Effective hole mass among crystals that contain bromine

Problem: which of 9 crystals that contain bromine has an effective hole mass of 0.4 mₑ, to within 0.1 mₑ? We calculate the effective hole mass with LDA in GPAW, one candidate at a time. Previous calculations have already given the minimum direct gap of all candidates, summarised below.

| candidate | structure | minimum direct gap (eV) |
|---|---|---|
| Cs2Pb2Br3Cl3 | Cm | 1.4 |
| K4BrCl3 | Pmmm | 4.5 |
| Au4BrN | P-43m | 1.0 |
| RbPbI2Br | Pmmm | 1.9 |
| K2BrCl | R-3m | 4.5 |
| CsPbBr2F | P4/mmm | 1.4 |
| BiBrO | P4/nmm | 2.2 |
| CsPbBr2Cl | P4/mmm | 1.1 |
| LiInBr4 | Cmmm | 1.5 |

In earlier work on crystals that contain bromine, crystals with a larger minimum direct gap mostly had a larger effective hole mass. We rely on this trend, within crystals that contain bromine, to pick the next candidate.

The first calculation, for CsPbBr2Cl, gives 0.1 mₑ. With the value too low, the next choice is RbPbI2Br, which has a larger minimum direct gap of 1.9 eV and gives 0.3 mₑ. This is the crystal that meets the target of 0.4 mₑ, so the search is complete.